Ca2TiSnO6 (P4/mmm): determination of the pressure required for a specified minimum direct gap

This memo sets out a search for the pressure giving Ca2TiSnO6 (P4/mmm) a minimum direct gap of 2.976 eV within 0.006 eV, using r2SCAN calculations in GPAW 26.7.0. Runs are limited to 0, 3, 6, 9 and 12 GPa, and no intermediate settings are available.

The first run, at 0 GPa, gives 2.938 eV.

The initial run was made at a limit of the range, and its value is below the target. With only one side left to explore, the next run is 3 GPa. The result is 2.974 eV.

This is within tolerance of the target, so the search ends after two runs.